The aim is to find a crystal among 11 crystals that contain copper whose density of states near the Fermi level is 0.861 states/eV per atom, accurate to 0.020 states/eV per atom. Candidates are run one at a time with rev-vdW-DF2 in Quantum ESPRESSO. We already have the volumes per atom of all the candidates from earlier work:

```
candidate	volume per atom (Å³)
CuSnS2 (P4mm)	20.203
CdCuH2F2 (Cmmm)	11.034
TiCuPbO4 (I4mm)	12.361
ZnCu2WO4 (P4/mmm)	10.366
Cu2SeI2 (Pmmm)	30.390
Cu2SeBr2 (Pmmm)	26.175
Mg2CuGeO4 (Cm)	10.410
Al2CuPbS5 (P3m1)	18.768
Cu2GeSnO4 (Cm)	15.389
Cu2SnPbS5 (P3m1)	19.468
Al2CuGeS5 (P3m1)	17.576
```

For crystals that contain copper, previous results suggest that the density of states near the Fermi level is usually higher when the volume per atom is larger. This steers the search. A first calculation, for CdCuH2F2, yields a density of states near the Fermi level of 0.238 states/eV per atom. The result is too low. Choosing a larger volume per atom, we take Cu2SeBr2, whose volume per atom is 26.175 Å³, and get 0.852 states/eV per atom. That makes this the crystal we were after, and the search is complete.